Finding the shear strain between [1-100] and [11-20] that gives ZnCdHgS3 (P3m1) a chosen band gap

At which shear strain between [1-100] and [11-20] does the band gap of ZnCdHgS3 (P3m1) reach 0.496 eV, within 0.006 eV? This section answers the question with PBE calculations in CP2K. The structures used here come from an earlier relaxation with PBEsol, not with the method of the present calculations. The runs can only be made at the following settings: 0, +2.25, +4.5 and +6.75 %.

The search begins with a run at 0 %, which gives 0.575 eV. The first run used a setting at one end of the range, and its value came out too high. Only settings on one side remain, so the next run uses +4.5 %. It gives 0.495 eV. Since this is close enough to 0.496 eV, the search is complete.